The aim is to find which of 13 crystals that contain chlorine has a density of states near the Fermi level of 1.168 states/eV per atom, within 0.050 states/eV per atom. The density of states near the Fermi level is calculated with LAK in VASP 6.6.1, one candidate at a time. Before these calculations, the structures had been relaxed with PBE.

The following table gives the known mean atomic mass of every candidate.

<table>
<tr><th>candidate</th><th>structure</th><th>mean atomic mass (u)</th></tr>
<tr><td>Hg2AsCl</td><td>P3m1</td><td>127.89</td></tr>
<tr><td>ZnHgBiCl</td><td>P3m1</td><td>127.60</td></tr>
<tr><td>Pb2SbCl</td><td>P4/mmm</td><td>142.90</td></tr>
<tr><td>MgCuPCl</td><td>Pmm2</td><td>38.57</td></tr>
<tr><td>VMoCl2F6</td><td>Fm-3m</td><td>33.18</td></tr>
<tr><td>VCrCl2F6</td><td>Fm-3m</td><td>28.78</td></tr>
<tr><td>TiVCl2F6</td><td>Fm-3m</td><td>28.37</td></tr>
<tr><td>Sc2MnS4Cl2</td><td>I4/mmm</td><td>38.22</td></tr>
<tr><td>Cs2Cu2I3Cl3</td><td>Cm</td><td>88.00</td></tr>
<tr><td>NaHgCl2</td><td>P4/mmm</td><td>73.62</td></tr>
<tr><td>Cs2MnAuCl6</td><td>P-3m1</td><td>73.04</td></tr>
<tr><td>FeCl2</td><td>rutile</td><td>42.25</td></tr>
<tr><td>Hg2BiCl</td><td>R3m</td><td>161.40</td></tr>
</table>

The choice is guided by earlier results for crystals that contain chlorine, in which a higher mean atomic mass was mostly accompanied by a lower density of states near the Fermi level. The first calculation is made for Cs2MnAuCl6 and yields 0.450 states/eV per atom. Because the last result is too low, the search moves to a crystal with a lower mean atomic mass, namely TiVCl2F6 (28.37 u). The result is 1.619 states/eV per atom. The last two results, joined by a straight line, indicate a mean atomic mass of about 45.60 u. The next candidate is therefore FeCl2, whose mean atomic mass of 42.25 u is closest, and the calculation gives 1.192 states/eV per atom. This is close enough to the target of 1.168 states/eV per atom, and the search among the crystals ends here.